The question is which of 11 crystals that contain indium reaches a mean nearest-neighbour distance of 3.01 Å, within 0.03 Å. We answer it by calculating one candidate after the other with PET-OMAD-S in UPET.

We start from the mean atomic mass of the candidates, known in advance and given in the following table.

| candidate | structure | mean atomic mass (u) |
|---|---|---|
| AlGa2In3Sb6 | Cm | 103 |
| AlIn3Sb3P | P3m1 | 96 |
| AlGaIn2N4 | P-42m | 48 |
| Sc4AlInBN7 | Cm | 31 |
| Ti2InC | P6_3/mmc | 56 |
| In4Cu | Ccce | 105 |
| AlGaIn2AsP3 | Cm | 62 |
| AlIn3P3N | Amm2 | 60 |
| In3Rh | Cu3Au type | 112 |
| In2BBi2P | I-4m2 | 115 |
| Mg2Al3InS8 | R-3m | 36 |

A useful guide comes from earlier results for crystals that contain indium. Those with a higher mean atomic mass mostly have a larger mean nearest-neighbour distance, so we pick candidates with this in mind.

The search opens with Ti2InC. Its mean nearest-neighbour distance is 2.33 Å. The value lies below the target. Moving to a higher mean atomic mass, we calculate In3Rh, whose mean atomic mass is 112 u, and get 3.01 Å. The search is finished, since this crystal comes close enough to 3.01 Å. It took two runs.